Runs with PET-OMAD-S in UPET 0.3.1 are used to find the share of Ba replaced by Ca at which Ba3BiN (Pm-3m) has a mean nearest-neighbour distance of 2.733 Å, to within 0.020 Å. Calculations are available only at the following settings: 0, 33.3, 66.7 and 100 %.

At 100 %, the first run yields 2.622 Å. The search proceeds to 33.3 % and obtains 2.819 Å. This follows from the first run, made at the edge of the range, having returned too low a value, which left only one side to explore. The last two runs, joined by a straight line, point to about 62 %. The nearest setting that can be used is 66.7 %, giving 2.727 Å. As this falls within the tolerance, the search is complete.